## Which of the cadmium-doped crystals has the wanted change in volume per atom

We search 12 cadmium-doped crystals for one with a change in volume per atom of 0.8 %. A deviation of up to 0.1 % is accepted. Each candidate is calculated in turn with PBE in the unnamed plane-wave code.

The distance to the site's neighbours of every candidate is known from earlier calculations. It is shown below.

```
candidate,crystal structure,defect,mean distance to neighbours (Å)
TiAl6Pt2,I4/mmm,"Cd-doped, cell of 36 atoms",2.705
Al2Os,I4/mmm,"Cd-doped, −1.6% biaxial strain in the (001) plane, cell of 48 atoms",2.846
GaInSbP,R3m,"Cd-doped, cell of 28 atoms",2.719
Zn3Ag3Sn2,Pmm2,"Cd-doped, cell of 32 atoms",3.000
NaLaO2,I4_1/amd,"Cd-doped, cell of 32 atoms",2.517
NaSrIn3P4,P-43m,"Cd-doped, cell of 36 atoms",2.563
AlGaPN,Pmm2,"Cd-doped, cell of 32 atoms",2.398
EuY2Se4,I-42d,"Cd-doped, cell of 28 atoms",3.114
KZnF3,cubic perovskite,"Cd-doped, cell of 40 atoms",2.213
Al2Mo,Cmmm,"Cd-doped, cell of 54 atoms",2.831
AlAgSe2,I2_12_12_1,"Cd-doped, −1.5% biaxial strain in the (100) plane, cell of 32 atoms",2.737
In7Sb3As4,C2,"Cd-doped, cell of 28 atoms",2.724
```

Earlier results for cadmium-doped crystals show a pattern. Those with a larger distance to the site's neighbours mostly have a smaller change in volume per atom. This guides our choice among them.

The search begins with Cd-doped EuY2Se4, which gives 0.6 %. This is below the target. A smaller distance to the site's neighbours should help. Cd-doped Zn3Ag3Sn2 has a distance to the site's neighbours of 3.000 Å, and its result is −0.3 %. The value for Cd-doped Zn3Ag3Sn2 went away from the target. This contradicts the rule of thumb. The distance to the site's neighbours is only part of the picture. The search goes on from here. Since the result is too low, the next candidate has a smaller distance to the site's neighbours. It is Cd-doped TiAl6Pt2, whose distance to the site's neighbours is 2.705 Å. The calculation gives 1.0 %. A linear estimate from the last two results points to a distance to the site's neighbours of about 2.750 Å. The closest remaining candidate is Cd-doped AlAgSe2, with 2.737 Å. Its result is 1.3 %. Against the rule of thumb, Cd-doped AlAgSe2 moved the value away from the target. The distance to the site's neighbours is therefore not the only thing that matters. The search proceeds. Since the result is too high, the next candidate has a larger distance to the site's neighbours. It is Cd-doped Al2Os, whose distance to the site's neighbours is 2.846 Å. The calculation gives 0.8 %. This crystal meets the target within the tolerance. No further candidates are needed.